Target: a lattice parameter a of 6.0715 Å for NiPt4 (I4/m), within 0.0009 Å. To get there, the share of Ni replaced by Co is changed and each run is calculated in VASP with PBEsol. Runs can be done only at 0, 33.3, 66.7 and 100 %.

Beginning with 100 %, the value comes out at 6.0886 Å. First run used the outermost setting, and the value was too high. That leaves settings on one side only. Next: 66.7 %, which gives 6.0837 Å.

Continuing past the last setting, 33.3 % is tried and yields 6.0790 Å. The last step went the right way but not far enough. Further on, at 0 %, the value is 6.0713 Å. Close enough to 6.0715 Å. Stopped after four runs.